**Finding the pressure that gives Ag2SnPbO4 (P-6m2) a chosen lattice parameter a**

Which pressure gives Ag2SnPbO4 (P-6m2) a lattice parameter a of 3.9456 Å within 0.0070 Å? Runs with PBEsol in SIESTA 5.4.2 answer this. Only the settings 0, 3, 6, 9 and 12 GPa are available for runs.

The first run, at 0 GPa, gives 3.9822 Å. As pressure usually shortens the lattice parameters, a value that is too high points to 3 GPa. That run gives 3.9410 Å. That matches 3.9456 Å within tolerance, and the search stops here, after two runs.